The task is to find which of 9 crystals of three elements has a minimum direct gap of 1.37 eV, within 0.05 eV. We shall calculate the minimum direct gap with WC+SOC in GPAW 26.7.0, taking one candidate after another. These calculations start from crystal structures that had been relaxed with another method, namely r2SCAN. The following table gives the mean atomic mass of each candidate. These values are already known.

| candidate | structure | mean atomic mass (u) |
|---|---|---|
| MgCdS2 | P-4m2 | 50.2 |
| Cs2PtCl6 | Fm-3m | 74.8 |
| MgCdSe2 | P-4m2 | 73.7 |
| AlAgTe2 | P-4m2 | 97.5 |
| AlAgSe2 | P-4m2 | 73.2 |
| K2PtCl6 | Fm-3m | 54.0 |
| Rb2PtCl6 | Fm-3m | 64.3 |
| MgCdTe2 | P-4m2 | 98.0 |
| AlAgS2 | P-4m2 | 49.7 |

A helpful pattern from earlier results on crystals of three elements is that a higher mean atomic mass usually comes with a smaller minimum direct gap. We follow it when choosing.

The first candidate is MgCdSe2. Its minimum direct gap comes out as 1.22 eV. We are below the target, so we go to AlAgSe2, whose mean atomic mass is lower at 73.2 u. This gives 0.59 eV. This time the rule of thumb fails: AlAgSe2 is further from the target than before. So mean atomic mass is not all that counts, and we keep going. Since the value is too low, we look for a lower mean atomic mass. AlAgS2 has 49.7 u, and its result is 1.40 eV. This lies within the tolerance, so we have found our crystal after three runs.